A target effective hole mass among crystals of three elements

Which of 12 crystals of three elements has an effective hole mass of 1.1 mₑ, within 0.1 mₑ? To answer this, candidates are calculated one after another with PBE in VASP 6.6.1.

The table below lists the band gap of every candidate, taken from earlier calculations.

| candidate | structure | band gap (eV) |
|---|---|---|
| ZnIn2Se4 | I-42m | 0.83 |
| KYO2 | R-3m | 4.04 |
| LiGaC | P6_3/mmc | 1.09 |
| MgZn4Se5 | R3m | 1.28 |
| K5Br4Cl | I4/mmm | 4.36 |
| Al3BAs4 | Cm | 0.31 |
| InAlN2 | Pna2_1 | 1.52 |
| SiCO4 | I-4 | 6.88 |
| Lu3NbO7 | Cmcm | 2.83 |
| CdCO3 | R-3c | 2.61 |
| MgCd3Te4 | Amm2 | 0.92 |
| HfSnO4 | R-3m | 2.07 |

Among crystals of three elements, a larger band gap has mostly come with a larger effective hole mass in earlier results. The search used this to decide which candidate to try.

We start with K5Br4Cl, which gives an effective hole mass of 1.7 mₑ.

Because this is too high, we move to a smaller band gap and calculate Lu3NbO7, whose band gap is 2.83 eV. This gives 2.1 mₑ.

Against the rule of thumb, Lu3NbO7 gives a result further from the target. The band gap alone therefore does not decide the outcome, and the search goes on. Since the value is too high, the next candidate is LiGaC, with a smaller band gap of 1.09 eV. Its result is 0.3 mₑ.

A linear estimate from the last two results points to a band gap of about 1.86 eV. The closest remaining candidate is HfSnO4, with 2.07 eV, which gives 1.1 mₑ.

This crystal meets the target within the tolerance, which ended the search after four runs.